At which biaxial strain in the (0001) plane does BN (P6_3/mmc) attain a density of 2.56 g/cm³ (tolerance 0.01 g/cm³)? This is addressed with LDA calculations performed in GPAW. Calculations are available only at the following settings: -3, -2, -1 and 0 %.

The first setting, 0 %, yields 2.40 g/cm³. The current value is too low. Since stretching a crystal usually lowers its density, the next run uses -2 % and gives 2.50 g/cm³. Taking the last two results as linear gives about -3.2 % for the target. The nearest available setting is -3 %, with 2.56 g/cm³. This agrees with the target within the tolerance. The search ends after three runs.

The following table gives each run described above, in the order in which it was made.

```
strain (%),density (g/cm³)
0,2.40
-2,2.50
-3,2.56
```